## Determination of the strain along [0001] under uniaxial stress at which MgCdS2 (P3m1) attains a prescribed band gap

The aim is to find the strain along [0001] under uniaxial stress that brings the band gap of MgCdS2 (P3m1) to 3.648 eV, within 0.007 eV. This is done by a sequence of calculations with GLLB-SC in GPAW 26.7.0. All calculations were performed on structures that had been relaxed with PBEsol beforehand. The settings open to calculation are restricted to -1.5, 0, +1.5 and +3 %.

The starting point is -1.5 %, for which 3.715 eV is found. The first run was made at the outermost setting available, and the value it gave lies above the target. Only settings on one side therefore remain, and the next run is made at 0 %, which gives 3.689 eV. From a straight line through the two most recent results, the target is expected at about +2.4 %. At +3 %, the closest setting available, 3.582 eV is obtained. If the last two runs are joined by a straight line, the target is reached at about +1.1 %. The nearest setting that can be used is +1.5 %, where the value is 3.645 eV. With this result the target of 3.648 eV is reached within the tolerance, and the search is ended.

All runs described in the preceding paragraphs are collected in the following table, in the order in which they were performed.

```
strain (%),band gap (eV)
-1.5,3.715
0,3.689
3,3.582
1.5,3.645
```